Task: find the biaxial strain in the (001) plane at which the volume per atom of MgZn2 (C2/c) reached 16.267 Å³, within 0.010 Å³. Calculations were run with PBEsol in Quantum ESPRESSO. Runs were possible only at 0, +0.5, +1 and +1.5 %.

The first run, at +0.5 %, gave 16.062 Å³. Result too low. Because stretching a crystal usually gives it more volume, the search moved to +1.5 %, which returned 16.265 Å³. That met the target within the tolerance. The search was closed after two runs.